**Search across crystals of the WC type for a given maximum zone-centre phonon frequency without LO shift**

The aim is to find, among 13 crystals of the WC type, one with a maximum zone-centre phonon frequency without LO shift of 136 cm⁻¹ within 20 cm⁻¹. Candidates are calculated one by one using MACE-MPA-0 in MACE 0.3.16. Values of volume per atom from earlier calculations are available for all candidates:

| candidate | volume per atom (Å³) |
|---|---|
| MnCo | 10.481 |
| YTe | 29.335 |
| MoC | 10.280 |
| CrC | 8.176 |
| HfGa | 19.631 |
| NbN | 10.914 |
| TaP | 15.447 |
| WC | 10.234 |
| AlAg | 16.875 |
| VC | 9.441 |
| ZrS | 17.716 |
| RuW | 15.142 |
| CoPd | 13.447 |

The search draws on a trend seen in earlier results for crystals of the WC type, where a larger volume per atom mostly comes with a lower maximum zone-centre phonon frequency without LO shift.

For the first candidate, CrC, the result is 411 cm⁻¹.

Too high. The next choice is AlAg, whose volume per atom of 16.875 Å³ is larger, and it yields 228 cm⁻¹.

Linear estimate for the volume per atom at the target: about 21.248 Å³. Nearest remaining candidate: HfGa, at 19.631 Å³, giving 155 cm⁻¹.

This crystal meets the target of 136 cm⁻¹, which concludes the search after three runs.